Searching over pressure for a target volume per atom in Al2Ru (I4/mmm)

Here we search for one setting. What pressure brings the volume per atom of Al2Ru (I4/mmm) to 12.575 Å³? We accept any result within 0.060 Å³. The runs use ABINIT 10.8.3 with PBEsol. Our choice is limited to 0, 5, 10, 15 and 20 GPa. Any other setting is outside what we can compute.

We begin with a run at 0 GPa. It returns 13.735 Å³. We are too high at the moment. Recall that pressure lowers the volume per atom. This points us to 10 GPa, which gives 13.064 Å³. Draw a straight line through the last two runs. It reaches the target at about 17.3 GPa. The nearest available setting is 15 GPa. It gives 12.787 Å³. From a straight line through the last two results, we expect the target near 18.8 GPa. The nearest setting on offer is 20 GPa. There we get 12.534 Å³. That does it. The setting 20 GPa gives 12.534 Å³, which meets the target of 12.575 Å³, after four runs.